# Selection of a crystal with a specified mean nearest-neighbour distance from crystals that contain sodium

The search concerned 11 crystals that contain sodium. A mean nearest-neighbour distance of 1.9907 Å, with a tolerance of 0.0500 Å, was to be found, and the candidates were calculated one at a time at the PBE level with VASP.

The mean atomic mass, already known for each candidate, is listed in the following table.

```
candidate             mean atomic mass (u)
KNaTe (half-Heusler)                 63.23
NaLiNi4O6 (P-3m1)                    30.06
NaGa3 (Fm-3m)                        58.04
Na2HfWO6 (R-3)                       50.43
Na2InAuP2 (P-4m2)                    69.95
NaAuO (P4/mmm)                       78.65
Na2LiOs2O6 (R-3)                     48.12
Na4Tl3Ag (P-4m2)                    101.62
Na2LiCo3O6 (C2/m)                    27.14
K4Na4SiGe3As8 (C2)                   54.69
NaBiSO (I4_1md)                      70.01
```

Since, for crystals that contain sodium, a higher mean atomic mass has mostly been accompanied by a larger mean nearest-neighbour distance in earlier results, candidates are chosen with this in view.

The search was started with NaLiNi4O6. Its mean nearest-neighbour distance was found to be 2.0431 Å. A result above the target was obtained, so Na2LiCo3O6 was selected, having a lower mean atomic mass of 27.14 u. The calculation gave 2.0141 Å. This crystal is therefore the one that was sought, and the search is ended.